Which of these 9 sheets that contain lead comes to an ionisation energy of 7.85 eV within 0.09 eV? Candidates are taken one at a time, with PBE0@PBE calculations in GPAW 26.7.0. The crystal structures had been relaxed beforehand with rev-vdW-DF2.

The band gap of each candidate is known from earlier calculations:

| candidate | form | band gap (eV) |
|---|---|---|
| PbBr2 | 3 layers | 4.13 |
| PbO | 3 layers | 3.19 |
| PbSe | single layer | 2.56 |
| MgPbO2 | 2 layers | 3.28 |
| PbSeO3 | 2 layers | 5.15 |
| PbHClO | single layer | 5.11 |
| SnPbO2 | 4 layers | 2.06 |
| SnPbBr4 | 2 layers | 3.71 |
| Pb2TeSe | single layer | 1.83 |

As a guide: in earlier results for sheets that contain lead, a larger band gap usually came with a higher ionisation energy.

Starting with SnPbO2: 5.49 eV.

The value falls short, so we pick PbBr2, with a larger band gap of 4.13 eV. Result: 7.84 eV.

That matches the target of 7.85 eV. Search closed after two runs.